To determine the share of Si replaced by Ge at which Si (diamond) attains a transverse speed of sound of 5.24 km/s, within 0.10 km/s, a series of PBE calculations was carried out in Quantum ESPRESSO. Calculations are available only at 0, 25, 50, 75 and 100 %, so the search is confined to these settings.

The value obtained at 50 %, the starting point, is 3.84 km/s. The result lies below the target. To find out which way to go, a further run at 25 % was performed, which gives 4.39 km/s. The last step went in the right direction but not far enough, so the next calculation is made further on, at 0 %. It gives 5.23 km/s. This is close enough to the target of 5.24 km/s, and the search ended after three runs.